**Searching among films with (11-20) faces that contain germanium for a wanted ionisation energy**

Which of 14 films with (11-20) faces that contain germanium has an ionisation energy of 5.10 eV, within 0.04 eV? We calculate the ionisation energy with PBE in GPAW, one candidate at a time.

Earlier calculations give the band gap for every candidate, as shown in the following table.

| candidate | crystal structure | film | band gap (eV) |
|---|---|---|---|
| Si5Ge(11-20) | P3m1 | 3.9 Å, H-capped | 2.13 |
| ZnGeSeC(11-20) | R3m | 5.3 Å | 0.32 |
| Si2GeSn(11-20) | R3m | 6.2 Å, H-capped | 1.42 |
| SiGe2Pb3(11-20) | P3m1 | 4.5 Å | 0.36 |
| Ge2Sn(11-20) | P3m1 | 4.3 Å, H-capped | 1.50 |
| Si2GeC(11-20) | P3m1 | 8.7 Å | 0.00 |
| Ge4SnC(11-20) | P3m1 | 3.9 Å | 0.29 |
| Si2Ge3Sn(11-20) | P3m1 | 6.1 Å, H-capped | 1.36 |
| BaGeF6(11-20) | R-3m | 3.7 Å | 5.84 |
| Si3GeSn2(11-20) | P3m1 | 4.2 Å, H-capped | 1.96 |
| Ge(11-20) | R-3 | 12.5 Å, H-capped | 0.27 |
| GeSn3(11-20) | P3m1 | 9.1 Å, H-capped | 0.60 |
| Si3GeSnC3(11-20) | P3m1 | 8.5 Å | 0.18 |
| SiGeSn2(11-20) | P3m1 | 4.3 Å, H-capped | 2.18 |

When we look at earlier results for films with (11-20) faces that contain germanium, a larger band gap tends to go with a higher ionisation energy. That gives us a sensible way to choose.

First up is Si2Ge3Sn(11-20), for which we obtain 4.75 eV. The result is below the target. Following the rule of thumb, we move to a larger band gap and choose Si3GeSn2(11-20) (1.96 eV), which gives 5.05 eV. From a linear estimate through the last two points, the target lay near a band gap of 2.06 eV. The nearest candidate left was Si5Ge(11-20), with 2.13 eV. Its result was 5.10 eV. We are now close enough to the target of 5.10 eV, and this crystal is the one we wanted.